## On the biaxial strain in the (0001) plane required for a given density of ReW3Se4S4 (P3m1)

Which biaxial strain in the (0001) plane brings the density of ReW3Se4S4 (P3m1) to 8.796 g/cm³, within 0.020 g/cm³? Calculations with r2SCAN+D3(BJ) in VASP 6.6.1 can answer this. Runs are possible at -2, -1, 0, +1 and +2 % and at no other settings.

At 0 %, the calculation gives 8.548 g/cm³.

At this point the result is too low. It is known that stretching a crystal usually lowers its density, so the search moves to −1 %. This gives 8.662 g/cm³.

A straight line through the last two runs reaches the target at about −2.2 %. The nearest available setting is −2 %, which gave 8.784 g/cm³.

The search ends here, with 8.784 g/cm³ at −2 %, after three runs.